The elastic constant C11 of crystals of space group P3m1: a screening study

Which of 10 crystals of space group P3m1 has an elastic constant C11 of 506.30 GPa, within 10.00 GPa? We calculate the elastic constant C11 with PET-OMat-S in UPET 0.3.1, one candidate at a time. From earlier calculations we already know the mean nearest-neighbour distance of every candidate, as the following table shows.

| candidate | mean nearest-neighbour distance (Å) |
|---|---|
| In2Ni2Bi | 2.6819 |
| Al4In2As3P3 | 2.4703 |
| Cd4Hg2Se5S | 2.6631 |
| Al2In4Sb3As3 | 2.6645 |
| Li18Si3Pb5 | 2.6841 |
| HfTa3Al2C2 | 2.3632 |
| CuPtIr | 2.6453 |
| SiC2 | 1.7245 |
| Co2IN | 2.0058 |
| Al2GaIn3N6 | 1.9950 |

Among crystals of space group P3m1, a larger mean nearest-neighbour distance has mostly gone with a lower elastic constant C11 in earlier results. This guides which candidate to try next.

Starting with Al2GaIn3N6, we obtain 244.39 GPa.

The value is too low. SiC2, whose mean nearest-neighbour distance is smaller at 1.7245 Å, comes next and gives 500.13 GPa.

That is within the tolerance, so the search ends with this crystal.